Using PBEsol in VASP, we look for the pressure that brings the entropy at 298 K of Mg2Sn (antifluorite) to 33.54 J/(K·mol of atoms), with a tolerance of 0.07 J/(K·mol of atoms). The available settings are limited to 0, 0.5, 1 and 1.5 GPa.

Starting at 0.5 GPa, the result is 34.00 J/(K·mol of atoms).

Since the value is too high and one run shows no direction, we add a run at 1.5 GPa. It comes out at 33.33 J/(K·mol of atoms).

The last two runs, joined by a straight line, put the target at roughly 1.19 GPa. At 1 GPa, the closest setting to that, the result is 33.66 J/(K·mol of atoms).

The target of 33.54 J/(K·mol of atoms) sits between the results for 1 GPa and 1.5 GPa, two neighbouring settings, but neither comes within the tolerance. The search therefore ends with no setting found. The closer result belongs to 1 GPa at 33.66 J/(K·mol of atoms), and a straight line between the two gives about 1.18 GPa as the point where the target would be met.